The elastic constant C11 of 11 crystals of space group P3m1 is to be calculated with MACE-MPA-0+D3(BJ) in MACE, one candidate at a time, until one meets 205 GPa within 6 GPa. For each candidate, the formation energy has already been calculated, and these values are collected in the following table.

| candidate | formation energy (eV/atom) |
|---|---|
| Zn3Hg3SeS5 | -0.476 |
| Mg3Zn2CdTe6 | -0.575 |
| In4SbAs2P | -0.130 |
| Al4SbAs2P | -0.343 |
| YAlN2 | -1.350 |
| Al2CS | -0.581 |
| MgZn4Cd3O8 | -1.542 |
| YGaO3 | -2.751 |
| Al6In2Te2Se3S3 | -0.545 |
| Ga4SbAs2P | -0.250 |
| In6SbAs2P3 | -0.133 |

For crystals of space group P3m1, earlier results indicate that the elastic constant C11 is mostly lower where the formation energy is higher, and the search made use of this. The first calculation, for Zn3Hg3SeS5, yields 81 GPa. With the result too low, the search moves to YAlN2, whose formation energy of -1.350 eV/atom is lower, and obtains 202 GPa. The search thus ends with this crystal as the one that was sought.